For TaRuSb (half-Heusler), the task is to find the share of Ta replaced by Nb at which the entropy at 298 K equals 34.20 J/(K·mol of atoms) to within 0.10 J/(K·mol of atoms). The runs below are PET-OMAD-S calculations done in UPET. The runs can only be made at the following settings: 0, 25, 50, 75 and 100 %.

The search begins with a run at 75 %, which gives 32.28 J/(K·mol of atoms).

We are below the target, but one run cannot tell us the direction. A second run at 100 % gives 31.71 J/(K·mol of atoms).

That step moved away from the target. We therefore go to the other side, to 50 %, which gives 32.87 J/(K·mol of atoms).

We are closer now, but not yet there. Going further in the same direction, to 25 %, yields 33.50 J/(K·mol of atoms).

The direction is right and the step too small. The next run, at 0 %, gives 34.14 J/(K·mol of atoms).

With this result close enough to 34.20 J/(K·mol of atoms), the search ends after five runs.